Using PBEsol in VASP, we calculate the electron affinity of one candidate at a time, looking among 8 films that contain tantalum for one that gives 5.61 eV within 0.09 eV.

The following table collects the band gap of each candidate from earlier calculations.

```
candidate,crystal structure,film,band gap (eV)
Li4TaAlO6(010),Amm2,15.5 Å,3.162
TaNbO5(010),P2_1/m,9.6 Å,2.041
TaVCdO6(010),Cm,3.7 Å,2.654
TaNO(100),P2_1/c,4.9 Å,1.086
Ta2O5(100),Pmmn,5.8 Å,2.296
TaFeO4(001),P2_1/c,5.1 Å,0.208
TaAlO4(100),C2/m,5.8 Å,4.358
TaInO4(001),P2/c,7.8 Å,2.581
```

Earlier results tell us something helpful about films that contain tantalum: those with a larger band gap mostly have a smaller electron affinity. We let this guide the search.

1. Starting with TaAlO4(100), we get an electron affinity of 3.32 eV.
2. To bring the value up toward the target, we try TaNbO5(010), with a smaller band gap of 2.041 eV. The result is 4.15 eV.
3. We are below the target, so we go to TaFeO4(001), whose band gap of 0.208 eV is smaller. This gives 5.80 eV.
4. We are above the target, so we go to TaNO(100), whose band gap of 1.086 eV is larger. This gives 5.57 eV.

We are now close enough to the target of 5.61 eV, and this crystal is the one we wanted.